Target: a density of 7.033 g/cm³ (within 0.010 g/cm³) for Ti3Co3SiGe2 (P-6). The biaxial strain in the (0001) plane is varied and each setting is calculated with PBEsol in GPAW. Calculations are available only at -2, -1, 0, +1 and +2 %.

Starting at +1 %, the run gives 6.890 g/cm³. The last result is too low. As stretching a crystal usually lowers its density, the next candidate is -1 %, whose run gives 7.030 g/cm³. This value is close enough to 7.033 g/cm³, so no further runs are needed. Total: two runs.